### Target volume per atom of LaCuO2 (R-3m): scan in biaxial strain in the (0001) plane

At which biaxial strain in the (0001) plane does LaCuO2 (R-3m) reach a volume per atom of 18.21 Å³, within 0.05 Å³? This is determined by calculations with PET-OMAD-S in UPET 0.3.1. The permitted settings are -2.4, -1.2, 0, +1.2 and +2.4 %. No other values can be requested.

Starting value: 17.37 Å³ at −2.4 %. −1.2 % is chosen next. The value so far is too low, and stretching a crystal usually gives it more volume. The run with −1.2 % gives 17.71 Å³. The change was in the right direction but short of the target. At +1.2 %, the result is 18.20 Å³. This value meets the target within the tolerance, and the search is finished after three runs.